We look for the share of Ag replaced by Cu at which the volume per atom of Ag (fcc) reaches 11.321 Å³ within 0.300 Å³, and answer this with r2SCAN+D3(BJ)-ATM calculations in the unnamed plane-wave code. The available settings are 0, 25, 62.5, 75 and 100 %, and no others.

Our first run uses 62.5 % and returns 13.590 Å³.

The value is too high. With only one run we cannot tell the direction, so we try 0 % as well and obtain 17.081 Å³.

The direction is wrong. At 75 %, on the opposite side, the result is 12.816 Å³.

We move further in the same direction, to 100 %, since the last step falls short. This yields 11.309 Å³.

With this value inside the tolerance, no further run is needed.